The target is a band gap of 1.945 eV, with a tolerance of 0.200 eV. There are 15 crystals of 5 elements to choose from. We calculate them one at a time, with vdW-DF in SIESTA. Before these calculations, the structures were relaxed. The method used for that step was PBEsol.

The mean atomic mass does not need to be calculated. The table below gives it for every candidate.

| candidate | structure | mean atomic mass (u) |
|---|---|---|
| YSc3Ga3In2P9 | P31m | 52.3 |
| AlGa3In2SbAs5 | Cm | 80.2 |
| Ba3Sr2Ta2Nb2O15 | P3m1 | 57.3 |
| YSc3Ga3In2Sb9 | P31m | 97.7 |
| Ba2Sr3Ta2Nb2O15 | P3m1 | 55.2 |
| YScAlInN4 | Pm | 41.5 |
| Y2ScAl2In3N8 | Pm | 45.8 |
| BaGaBCl2O3 | P6_3/m | 42.1 |
| Ga2In2Sb2AsP | Cm | 89.8 |
| BaSr4Ta2Nb2O15 | P3m1 | 53.1 |
| YSc3Ga3In2As9 | P31m | 74.3 |
| BaGaBH2O3 | P6_3/m | 33.5 |
| KNaTaNbO6 | Pmmm | 43.2 |
| Sc2Al2GaInN6 | C2 | 34.4 |
| AlGa3In2Sb5As | Cm | 95.8 |

We can use earlier results for crystals of 5 elements. In these, a higher mean atomic mass usually comes with a smaller band gap. So the mean atomic mass helps us choose.

The first candidate is YScAlInN4. Its band gap comes out as 1.114 eV. The target is higher than this. We move to a crystal with a lower mean atomic mass. That is BaGaBH2O3, at 33.5 u. The result is 3.878 eV. The value lies above the target. The next candidate should have a higher mean atomic mass. Sc2Al2GaInN6 has 34.4 u, and it gives 1.865 eV. This is the crystal we were looking for. The search stops here.